Which of 10 crystals that contain aluminium has a transverse speed of sound of 4.212 km/s, within 0.080 km/s? Calculations with PET-OMAD-S in UPET, one candidate at a time, can find out.

As a starting point, here is the mean nearest-neighbour distance of each candidate from earlier calculations.

```
candidate           mean nearest-neighbour distance (Å)
Al4Rh3Ir (Im-3m)                                  2.576
ScAlN2 (P-4m2)                                    1.965
AlIn3As4 (I-42m)                                  2.531
Al8Sb3As2P3 (Pm)                                  2.438
Nb5Al2C3 (R-3m)                                   2.309
AlGaB2N4 (R3m)                                    1.658
Al7InSb3As2P3 (Pm)                                2.448
Al8CuRuMo2 (Pmm2)                                 2.557
Al3SbAs2 (Cm)                                     2.492
GaAlSb2 (Ima2)                                    2.651
```

Earlier results for crystals that contain aluminium show that those with a larger mean nearest-neighbour distance mostly have a lower transverse speed of sound, which helps guide the choice. To begin, Al8Sb3As2P3 is calculated. Its transverse speed of sound is 3.080 km/s. Since the value is below the target, ScAlN2 follows, its mean nearest-neighbour distance of 1.965 Å being smaller. It returns 4.265 km/s. This is the crystal the search was looking for, found after two runs.